At which pressure does H3C4S2NO (P-1) reach a volume per atom of 10.70 Å³, within 0.10 Å³? This is determined by calculations with rVV10 in the unnamed plane-wave code. The permitted settings are 0, 1.5, 3 and 6 GPa. No other values can be requested.

Starting value: 12.15 Å³ at 0 GPa.
1.5 GPa is chosen next. The value so far is too high, and pressure lowers the volume per atom. The run with 1.5 GPa gives 11.28 Å³.
The last two runs, joined by a straight line, give an estimate of 2.5 GPa. At 3 GPa, the nearest setting available, the result is 10.72 Å³.
With 10.72 Å³ at 3 GPa, the target of 10.70 Å³ is met after three runs.